# Tuning the shortest interatomic distance of ZnSe (zinc blende) by isotropic strain

Goal: a shortest interatomic distance of 2.448 Å for ZnSe (zinc blende), within 0.002 Å, by choice of isotropic strain. The runs are done with r2SCAN in the unnamed plane-wave code. Only the settings -2, -1, -0.5 and 0 % are available for runs.

Starting at −0.5 % gives 2.441 Å.

The value so far is too low. Since stretching the lattice lengthens the bonds, the next run uses 0 %. It gives 2.453 Å. The search ends without a setting inside the tolerance. The results for −0.5 % and 0 %, which are neighbours, enclose the target of 2.448 Å. Of these, 0 % comes closest with 2.453 Å. Drawing a straight line between them gives about −0.21 % for the target.